The question is which of 13 crystals of space group R3m has an isotopically pure lattice thermal conductivity at 300 K of 10.81 W/(m K), within 0.80 W/(m K). The isotopically pure lattice thermal conductivity at 300 K is calculated one candidate at a time with PET-OMat-S+D3(BJ) in UPET. The transverse speed of sound of each candidate is known from earlier calculations. The values are listed below.

| candidate | transverse speed of sound (km/s) |
|---|---|
| Zn3CdSeS3 | 2.393 |
| YScIn2N4 | 3.878 |
| In7Sb3As4 | 1.863 |
| Zn3HgSeS3 | 2.161 |
| Ga7Sb3As4 | 2.454 |
| Zn2HgS3 | 2.175 |
| Ga4In3As7 | 2.330 |
| Al7Sb3As4 | 2.869 |
| Ga4In3P7 | 2.916 |
| ScAlIn2N4 | 4.175 |
| Zn3BeSeS3 | 2.976 |
| Ga4In3Sb7 | 1.943 |
| Zn2BeS3 | 3.245 |

For crystals of space group R3m, earlier results link the transverse speed of sound and the isotopically pure lattice thermal conductivity at 300 K. Where the transverse speed of sound is higher, the isotopically pure lattice thermal conductivity at 300 K is mostly higher. This guides the selection.

1. We start with Al7Sb3As4. The calculation gives 21.63 W/(m K).
2. The result exceeds the target. So we choose Ga4In3Sb7, whose transverse speed of sound is lower at 1.943 km/s. Its result is 6.52 W/(m K).
3. From a linear estimate through the last two points, the target lies at a transverse speed of sound of about 2.206 km/s. Zn2HgS3, at 2.175 km/s, comes closest and returns 2.40 W/(m K).
4. The result for Zn2HgS3 runs against the rule. Clearly transverse speed of sound is not the only factor. Since the value falls short of the target, a candidate with a higher transverse speed of sound is chosen, namely Ga7Sb3As4 (2.454 km/s). The calculation yields 13.40 W/(m K).
5. The target is estimated at a transverse speed of sound of about 2.388 km/s by a straight line through the last two points, and Zn3CdSeS3, with 2.393 km/s, is the closest remaining choice. It gives 11.09 W/(m K).

This is the crystal that was looked for. No further candidates need to be checked.